Which of 11 crystals that contain gallium has a band gap of 3.15 eV, within 0.10 eV? To find out, we calculate the band gap for one candidate after another with r2SCAN in the unnamed code.

We start from the mean nearest-neighbour distance of each candidate, which earlier calculations provide, as shown in the following table.

\begin{tabular}{lr}
\hline
candidate & mean nearest-neighbour distance (Å) \\
\hline
InGaZnO4 (Imma) & 2.019 \\
AlGa3Hg2Se4 (Cm) & 2.701 \\
Ga5AsP3N (Imm2) & 2.271 \\
AlGaO3 (R-3c) & 1.837 \\
La2GaIn (P4/mmm) & 3.317 \\
GaP (R-3m) & 2.291 \\
AlGa4InN6 (Cm) & 1.935 \\
Ga6Sb4AsP (Cm) & 2.486 \\
YGa5Co (P4/mmm) & 2.594 \\
AlGaSbP (P222\_1) & 2.470 \\
AlGa2N3 (R3) & 1.912 \\
\hline
\end{tabular}

Since earlier results for crystals that contain gallium show that those with a larger mean nearest-neighbour distance mostly have a smaller band gap, we let the mean nearest-neighbour distance guide which candidate comes next. The search begins with GaP, at 1.02 eV. Because the result is too low, we choose AlGaO3 next, whose mean nearest-neighbour distance of 1.837 Å is smaller. Its value is 3.84 eV. The linear estimate from the last two results is a mean nearest-neighbour distance of about 1.948 Å, so we take AlGa4InN6, whose mean nearest-neighbour distance of 1.935 Å is nearest among those left. It gives 2.11 eV. Fitting a straight line through the two most recent results gives a mean nearest-neighbour distance of about 1.876 Å, and the nearest remaining candidate, AlGa2N3 at 1.912 Å, yields 3.10 eV. This crystal meets the tolerance, and the search closes after four runs.